Search over biaxial strain in the (100) plane for TaNbP2 (Imm2). Target density: 8.69 g/cm³ ± 0.02 g/cm³. Method PBEsol, program VASP 6.6.1. The grid of settings is fixed at 0, +1, +2 and +3 %, so every run has to use one of these.

Starting at +2 %: 8.79 g/cm³.

Current result: too high. Because stretching a crystal usually lowers its density, +3 % is the setting to try next. The run gives 8.69 g/cm³. This result is close enough to 8.69 g/cm³, and the search ends.